## Target mean nearest-neighbour distance for RuO2 (rutile): search over share of Ru replaced by Ir

For RuO2 (rutile), the share of Ru replaced by Ir giving a mean nearest-neighbour distance of 1.9574 Å within 0.0010 Å is located by calculations with r2SCAN in the unnamed code. Runs can be performed at 0, 25, 50, 75 and 100 %, and at no other setting.

At 0 %, the first run yields 1.9345 Å. The first run used the extreme setting at one end of the available range, and its value was already too low. Only settings on one side of it could therefore raise the value, and the next run used 25 %, which gave 1.9401 Å. The result approached the target without reaching it. The next run, at 50 %, continues in that direction and gives 1.9471 Å. Moving further in the same direction, the next run at 75 % gives 1.9533 Å, since the last step was not sufficient. A straight line through the last two runs reaches the target at about 92 %. The nearest available setting is 100 %, which gives 1.9580 Å. The run at 100 % gives 1.9580 Å, which meets the target of 1.9574 Å. The search took five runs.